At which strain along [0001] under uniaxial stress does the volume per atom of NaScO2 (R-3m) reach 11.172 Å³, within 0.020 Å³? Calculations with PET-MAD-S 1.6+D3(BJ) in UPET 0.3.1 answer this. Only the values -2.4, -1.2, 0, +1.2 and +2.4 % can be sampled in the calculations.

At -1.2 %, the first run gives 11.278 Å³.
The last value was too high. It is known that stretching a crystal usually gives it more volume. This points to -2.4 % as the next setting. The run gave 11.179 Å³.
This value is close enough to the target. The search is complete after two runs.